# Finding the strain along [001] under uniaxial stress at which NiSi2 (fluorite) reaches a set maximum zone-centre phonon frequency without LO shift

This search concerns NiSi2 (fluorite): which strain along [001] under uniaxial stress gives a maximum zone-centre phonon frequency without LO shift of 381.0 cm⁻¹, within 3.0 cm⁻¹? Each run is a PET-OMAD-S calculation in UPET. Only the settings -4.5, -3, -1.5 and 0 % are available, so the search is limited to these values.

First setting: 0 %. Result: 316.4 cm⁻¹. The value from the first run, made at the extreme setting, is too low. With only one direction left, we take −1.5 % next. The result is 336.3 cm⁻¹. From the last two runs, a linear estimate points to −4.9 %. Rounding to the nearest available setting, we run at −4.5 % and obtain 379.9 cm⁻¹. That is within the tolerance, and the search ends after three runs.